# The mean nearest-neighbour distance of AlGaO3 (R-3) as a function of pressure

At which pressure does the mean nearest-neighbour distance of AlGaO3 (R-3) come to 1.872 Å, within 0.001 Å? We answer this with PBEsol calculations in Quantum ESPRESSO 7.5. Calculations are available only at 0, 1.5, 3 and 4.5 GPa.

At 0 GPa, the first calculation yields 1.885 Å. The value so far is too high. Since pressure usually brings the atoms closer together, the next run used 1.5 GPa, which gave 1.880 Å. Drawing a straight line through the last two results gives about 3.9 GPa for the target. At 4.5 GPa, the nearest setting available, the result is 1.872 Å. The target of 1.872 Å is thus met within the tolerance, and the search stops here.